# Pressure as a handle on the volume per atom of Si3N4 (P6_3/m)

For Si3N4 (P6_3/m), the task is to tune the pressure until the volume per atom is 10.655 Å³ to within 0.020 Å³. The calculations were done with CHGNet 0.3.0 in the chgnet package. The calculations can only be done at 0, 3, 6 and 9 GPa. Any answer has to come from that set.

At 6 GPa, the first calculation comes out at 10.342 Å³.
The value so far is too low. Since pressure lowers the volume per atom, the next setting to try is 3 GPa, which gave 10.477 Å³.
Drawing a straight line through the last two results puts the target at roughly -1.0 GPa. The closest available setting, 0 GPa, gives 10.649 Å³.
The search ends at 0 GPa, with 10.649 Å³ against 10.655 Å³, after three runs in total.